This search looks for the biaxial strain in the (0001) plane that gives Al2SeS (P-6m2) a minimum direct gap of 2.30 eV, allowing 0.02 eV. All runs are done in CP2K with revPBE+D3(BJ). The settings at which a run can be performed are 0, +0.75, +1.5 and +2.25 %, and no intermediate values are available.

A first calculation at +0.75 % gives 2.25 eV. This is below the target. One run does not show which direction raises the value, so a second run is made at +2.25 %. It gives 1.89 eV. Wrong direction. The next setting, 0 %, lies on the opposite side and yields 2.30 eV. That lies within the tolerance, so no further run is needed. Total: three runs.